This search uses PBE in VASP 6.6.1 to calculate the ionisation energy of 10 films that contain cadmium, one at a time, until one comes to 4.58 eV within 0.05 eV. The table below shows each candidate's mean nearest-neighbour distance, as found in earlier calculations.

| candidate | crystal structure | film | mean nearest-neighbour distance (Å) |
|---|---|---|---|
| MgZn2CdO4(010) | Cm | 5.1 Å | 1.9537 |
| CdHg4Te5(100) | I-4m2 | 4.7 Å | 2.7927 |
| Cd5Se4S(11-20) | R3m | 8.7 Å | 2.5974 |
| ZnCdSe2(11-20) | P3m1 | 8.4 Å | 2.4903 |
| SrCd2As2(0001) | P-3m1 | 7.3 Å | 2.7929 |
| CdS(110) | zinc blende | 8.4 Å | 2.5076 |
| CdPbTe2(11-20) | R-3m | 6.7 Å | 2.9416 |
| CdHg2S3(11-20) | P3m1 | 8.5 Å | 2.5087 |
| CdSe2(001) | Pa-3 | 10.1 Å | 2.5280 |
| CdSb2(100) | Pna2_1 | 5.7 Å | 2.8201 |

Previous results for films that contain cadmium point to a simple pattern. Where the mean nearest-neighbour distance is larger, the ionisation energy is mostly lower, and the search follows that.

For the first candidate, ZnCdSe2(11-20), the calculated ionisation energy is 5.84 eV. The result is above the target. Moving to a larger mean nearest-neighbour distance, we try CdPbTe2(11-20) (2.9416 Å), which gives 4.62 eV. That matches 4.58 eV closely enough, so this crystal is the one.